This search seeks the pressure for which SrCu2O3 (Cmmm) has a minimum optical phonon frequency of 106.7 cm⁻¹, with a tolerance of 1.0 cm⁻¹. Each run is a PBEsol calculation performed in the unnamed code. Within this study, a crystal can be evaluated at 0, 1.5, 3 and 4.5 GPa only.

The first run, at 0 GPa, gives 104.1 cm⁻¹. The first run lay at the limit of the available settings, and its value is too low. Of the settings left, 1.5 GPa is taken next. The result is 111.3 cm⁻¹. The settings 0 GPa and 1.5 GPa are neighbours, and the target of 106.7 cm⁻¹ lies between their results, but neither result is within the tolerance. The closer of the two is 0 GPa, with 104.1 cm⁻¹. A linear interpolation between them reaches the target at about 0.5 GPa.